We look for the biaxial strain in the (100) plane that gives HfPtS4 (P2/m) a maximum zone-centre phonon frequency without LO shift of 342.76 cm⁻¹, within 0.60 cm⁻¹, using vdW-DF-C09 calculations in SIESTA. The available runs cover -1, 0, +1 and +2 % and nothing in between.

At +1 %, the first calculation yields 347.06 cm⁻¹. To see which way the value moves after a first result that is too high, we add a run at +2 % and obtain 343.14 cm⁻¹. This lies close enough to the target to end the search.